In this section, 10 crystals of space group P-1 were searched for one with a formation energy of -1.585 eV/atom to within 0.050 eV/atom. The runs were made one after another with PBEsol in the unnamed code.

Previous calculations supplied the volume per atom of all candidates, which are set out in the following table.

```
candidate	volume per atom (Å³)
KLi3PbO4	12.29
SiGe2SnO8	9.65
SrCaMg2O8	11.45
Li4SeSO8	12.42
NbAsO4	13.43
MgSn3O4	17.09
RbAuI2Br	36.97
AlGa3As2P2	21.72
RbAuIBr2	34.75
RuP3	15.00
```

Earlier results for crystals of space group P-1 had shown that those with a larger volume per atom mostly had a higher formation energy, and this guided the choice. For AlGa3As2P2, the first candidate, the formation energy was -0.225 eV/atom. Since the result was too high, the search moved to SiGe2SnO8, a crystal with a smaller volume per atom of 9.65 Å³. Its value was -1.944 eV/atom. A linear estimate from the last two results placed the target near a volume per atom of 12.17 Å³. The closest remaining candidate was KLi3PbO4, with 12.29 Å³, which gave -1.575 eV/atom. This result met the target of -1.585 eV/atom within the tolerance, so the crystal sought had been identified after three runs.